**Finding the biaxial strain in the (100) plane at which Pt2Bi (P4/nmm) has a desired strain normal to the plane**

Calculations with PBE in CP2K were used to locate the biaxial strain in the (100) plane at which the strain normal to the plane of Pt2Bi (P4/nmm) came to 0.8 %, within 0.2 %. Only the settings -1, -0.5, +0.5 and +1 % were available for the calculations.

The search began at -1 %, which gave 1.7 %.

Because a crystal that is stretched in a plane usually gets thinner across it and the last result was too high, the search proceeded to -0.5 %. This run gave 0.8 %.

The result was accordingly accepted as matching the target of 0.8 %, and the search was stopped.